### Searching among crystals that contain silicon for a crystal with a chosen mean nearest-neighbour distance

Among 15 crystals that contain silicon, one with a mean nearest-neighbour distance of 2.4812 Å within 0.0300 Å is sought. The calculations use SevenNet-l3i5 in SevenNet 0.13.0, one candidate at a time.

For all candidates the mean atomic mass is known in advance, as the table shows.

```
candidate,mean atomic mass (u)
Si7SnC8 (R3m),25.7
Si4Ge11Sn (Pm),64.4
CoNiSi (Pnma),48.6
ZrTiSi2N4O2 (P1),28.3
FeSiGe (I4/mmm),52.2
TiCo6Si6 (P6/mmm),43.8
CoNiSiGe (P2_1/m),54.6
Si3Ge5Sn2 (I-4m2),68.5
CoRuSi2 (P2_1),54.0
Si2Ge4SnPb (Pm),84.1
ZrSiO4 (I-4m2),30.6
MgCo6Si6 (P6/mmm),42.0
Co3PdSi8 (Cmmm),42.3
LuTaSi2O8 (I-4m2),45.0
Al2SiO5 (P-1),20.3
```

In earlier results for crystals that contain silicon, mean atomic mass and mean nearest-neighbour distance mostly rise together: a higher mean atomic mass goes with a larger mean nearest-neighbour distance. This guides the choice.

The search begins with FeSiGe, which gives 2.3634 Å.

Since the result is too low, CoNiSiGe is chosen next for its higher mean atomic mass of 54.6 u, and it gives 2.3009 Å.

Against the rule of thumb, CoNiSiGe lands further from the target, which shows that mean atomic mass alone does not decide. The search continues. Since the result is too low, Si3Ge5Sn2 is chosen next for its higher mean atomic mass of 68.5 u, and it gives 2.4782 Å.

That matches 2.4812 Å closely enough, so the search stops after three runs.